Aim: to find the strain along [0001] under uniaxial stress at which the density of FeSbO3 (R3m) reaches 5.541 g/cm³, within 0.007 g/cm³. Method: SevenNet-l3i5 calculations in SevenNet 0.13.0. The available settings are limited to -1.5, -0.75, 0, +0.75 and +1.5 %, and each run uses one of these.

At 0 % the first result is 5.506 g/cm³. At this stage the result is too low, and stretching a crystal usually lowers its density. Setting −0.75 % is therefore run next. It gives 5.539 g/cm³. With this result inside the tolerance, the search is concluded.